# A search of crystals that contain tellurium for a given effective electron mass

The search covers 11 crystals that contain tellurium for an effective electron mass of 0.32 mₑ ± 0.01 mₑ. Each candidate is calculated separately with LDA in GPAW. Crystal structures were relaxed beforehand with r2SCAN. The table lists the band gap of every candidate, taken from earlier calculations.

| candidate | band gap (eV) |
|---|---|
| Mg3Zn2CdTe6 (Cm) | 1.4 |
| Sn4TeSeS6 (C2) | 1.4 |
| Ge3Sb2Te3Se2S (Cm) | 0.4 |
| Sn2TeS3 (C2) | 1.3 |
| GaInTeSe (Ima2) | 0.4 |
| Li2TiTeO6 (R3) | 2.4 |
| MgZnCd3Te5 (Cm) | 0.8 |
| Ge3Sb2Te3Se3 (Cm) | 0.4 |
| Li2SnTeO6 (R3) | 2.0 |
| AlInCdTe4 (I-4) | 1.2 |
| Ge2Bi2Te3S2 (Cm) | 0.6 |

In earlier results for crystals that contain tellurium, the band gap and the effective electron mass mostly rise together. A candidate with a larger band gap is therefore expected to have a larger effective electron mass. First run: AlInCdTe4, giving 0.12 mₑ. The result is below target. Next is Li2SnTeO6, with a larger band gap of 2.0 eV, giving 0.48 mₑ. To bring the value down, Sn4TeSeS6 (band gap 1.4 eV, so smaller) is tried: 0.32 mₑ. Sn4TeSeS6 meets the target with 0.32 mₑ, after three runs.